Exercise: screening crystals of three elements for a target effective hole mass

Exercise: search 11 crystals of three elements for an effective hole mass of 1.10 mₑ. The tolerance is 0.07 mₑ. We calculate one candidate at a time with PBE+D3(BJ) in Quantum ESPRESSO 7.5.

Earlier calculations provide one number per candidate, the minimum direct gap. The table shows them.

| candidate | structure | minimum direct gap (eV) |
|---|---|---|
| B6PN5 | P-6m2 | 0.495 |
| Sn2SeS3 | P3m1 | 1.039 |
| LiNO3 | R3m | 2.517 |
| LiAsO3 | R3m | 1.175 |
| Zn5Se3S2 | I-4m2 | 1.562 |
| ZnHg2Se3 | C2 | 0.860 |
| AlBN2 | P-3m1 | 2.143 |
| MgZnCl4 | C2/m | 4.533 |
| Zn2SO4 | P2/c | 3.176 |
| HgSbS3 | P-1 | 0.891 |
| InClO | Pmmn | 2.656 |

We can use a trend found in earlier results for crystals of three elements. In these crystals, the effective hole mass is mostly larger where the minimum direct gap is larger. That guides our choice. The first candidate is Zn2SO4. Its effective hole mass comes out as 0.67 mₑ. The result falls short of the target. The next candidate should have a larger minimum direct gap. We take MgZnCl4, whose minimum direct gap is 4.533 eV, and obtain 1.14 mₑ. The tolerance is met. We have found the crystal after two runs.